Share of P replaced by Sb required for a given lattice parameter b of Na3P (I4/mmm)

Calculations with PBEsol in VASP 6.6.1 determine which share of P replaced by Sb brings the lattice parameter b of Na3P (I4/mmm) to 5.0994 Å, within 0.0200 Å. For this search, runs are limited to 0, 33.3, 66.7 and 100 %.

At 33.3 %, the first calculation yields 5.0343 Å. Since the value is too low and its dependence on the setting is not yet known, a second run is made at 66.7 %. It gives 5.1467 Å. Final state of the search: no setting within the tolerance. The results for the neighbouring settings 33.3 % and 66.7 % enclose 5.0994 Å. Of the two, 66.7 % comes closest, at 5.1467 Å. The straight-line estimate for reaching the target is about 53 %.